One candidate at a time, PBE calculations in Quantum ESPRESSO 7.5 give the mean nearest-neighbour distance of 11 crystals of three elements, until one reaches 1.878 Å within 0.030 Å. For all candidates, the mean atomic mass is known beforehand:

| candidate | structure | mean atomic mass (u) |
|---|---|---|
| V5P4Br4 | Cm | 53.7 |
| TaSi2Ge3 | P3m1 | 75.8 |
| ZnCdSe2 | P-4m2 | 83.9 |
| Re2MoO9 | Cmmm | 51.0 |
| Ta3VB4 | Pm | 79.6 |
| Sr4Se3O | Pm-3m | 75.4 |
| Na2SeO4 | Fddd | 27.0 |
| RbAsF6 | R-3 | 34.3 |
| La2ZnO4 | Cmce | 58.2 |
| Ga3InP4 | P-43m | 56.0 |
| Co3Ni2Ag | P-3m1 | 67.0 |

Among crystals of three elements, a higher mean atomic mass has mostly gone with a larger mean nearest-neighbour distance in earlier results. The search uses this as a guide.

The first candidate is Ga3InP4, with a mean nearest-neighbour distance of 2.419 Å.

The value is above the target. A candidate with a lower mean atomic mass, Na2SeO4 at 27.0 u, gives 1.870 Å.

With the target of 1.878 Å met within tolerance, this crystal ends the search. In total, two runs were made.